**A search among crystals of space group P3m1 for a given effective hole mass**

The task is to find, among 11 crystals of space group P3m1, one with an effective hole mass of 0.087 mₑ ± 0.020 mₑ. Candidates are calculated one by one with PBE in VASP.

Earlier calculations give the minimum direct gap for each candidate. They are listed below.

```
candidate	minimum direct gap (eV)
Mg2Zn3Hg3S8	0.431
Al2GaSb3	0.373
Al2InP3	1.754
Al3In3As5P	0.490
CaZn2HgS4	0.986
ZrSi3C4	1.199
ZnBeS2	3.107
Al2InAs3	0.641
Al2InSb3	0.438
ScAlIn2N4	0.912
GaBP2	0.956
```

Among crystals of space group P3m1, those with a larger minimum direct gap mostly have a larger effective hole mass. Earlier results show this. The search uses it. The first candidate is Al2InP3. Its effective hole mass comes out at 0.298 mₑ. The result is above the target, so a crystal with a smaller minimum direct gap comes next. This is ZrSi3C4, with 1.199 eV. Its result is 2.132 mₑ. This is a step away from the target, contrary to the rule of thumb. The minimum direct gap of ZrSi3C4 did not predict it well. The search continues. To come down, the next choice is Al2GaSb3, whose minimum direct gap of 0.373 eV is smaller. It gives 0.084 mₑ. This crystal matches the target. The search ends after three runs.